Finding the biaxial strain in the (10-10) plane that gives Si (P6_3/mmc) a chosen in-plane stress

At which biaxial strain in the (10-10) plane does the in-plane stress of Si (P6_3/mmc) reach 2.3 GPa, within 0.2 GPa? Calculations with spline MEAM in LAMMPS answer this. Runs are possible only at -1, -0.5, +0.5 and +1 %.

A first calculation at -0.5 % yields -1.0 GPa. So far the value is too low. It is known that more stretching needs more tensile stress. This points to +1 % as the next setting. The result is 2.2 GPa. This meets the target of 2.3 GPa. The search took two runs.